At which thickness of a film with (001) faces does the electron affinity of NaIO4 (I4_1/a) reach 6.071 eV, within 0.020 eV? We answer this with PBEsol calculations in Quantum ESPRESSO 7.5. The available settings are 5.9, 8.8, 11.7 and 14.7 Å. No other settings can be run.

We start at 11.7 Å. The result is 6.164 eV.

The value is too high, but the direction is not yet known. A second run at 14.7 Å gives 6.234 eV.

This step moved away from the target. A run at 8.8 Å, on the opposite side, gives 6.067 eV.

At 8.8 Å, the value is 6.067 eV, close enough to 6.071 eV. Total: three runs.